We seek the pressure that brings the lattice parameter c of Zr2AuBiO6 (P4/mmm) to 8.321 Å. The tolerance is 0.003 Å. Calculations use PBEsol in GPAW 26.7.0. Calculations are available only at 0, 1.5, 3 and 6 GPa.

We start at 0 GPa. This gives 8.351 Å.

The value so far is too high. Since pressure usually shortens the lattice parameters, the next run uses 3 GPa. It gives 8.321 Å. This is within the tolerance of the target, so the search stops.